For MgCdGeSnO6 (R3), the strain along [1-100] under uniaxial stress is sought at which the minimum direct gap comes to 3.143 eV within 0.006 eV. The runs use HSE06@PBE in GPAW. All structures come from an earlier relaxation with PBEsol. Calculations are available only at the following settings: -2, -1, 0, +1 and +2 %.

At −1 %, the first run yields 3.252 eV. Since the value is too high and its trend unknown, a second run is made at +1 %. It yields 3.192 eV.

The last two runs, joined by a straight line, meet the target at about +2.6 %. The run at +2 %, the nearest available, gives 3.147 eV. The value falls inside the tolerance around the target, 3.143 eV, and the search ends.